Using r2SCAN in VASP, we calculate the mean nearest-neighbour distance of 11 crystals that contain gold one at a time until we find one that reaches 2.6881 Å within 0.0100 Å. The mean atomic mass of each candidate is known beforehand and is listed below.

\begin{tabular}{lr}
\hline
candidate & mean atomic mass (u) \\
\hline
Ga3Au (Pm-3n) & 101.53 \\
Cu2AgAuSn2 (P4/mmm) & 111.56 \\
In3AuP2Te2 (P-4m2) & 107.32 \\
InAuPd (half-Heusler) & 139.40 \\
InAu4Sb (R3) & 170.74 \\
MgAgAuSn (F-43m) & 111.96 \\
Ag3Au (Cu3Au type) & 130.15 \\
Cu5Au5Sn2 (P2) & 128.33 \\
InCuAgAu (F-43m) & 120.80 \\
InAuO (Cmme) & 109.26 \\
MnCoAuGe (F-43m) & 95.87 \\
\hline
\end{tabular}

Among crystals that contain gold, a higher mean atomic mass has mostly gone together with a larger mean nearest-neighbour distance in earlier results. We use this trend to decide which candidate to try next.

Our first choice is MgAgAuSn, for which we obtain 2.9240 Å.

As the last result is too high, we pick MnCoAuGe, whose mean atomic mass of 95.87 u is lower, and find 2.6893 Å.

This crystal thus meets the target of 2.6881 Å within the tolerance, and the search is complete after two runs.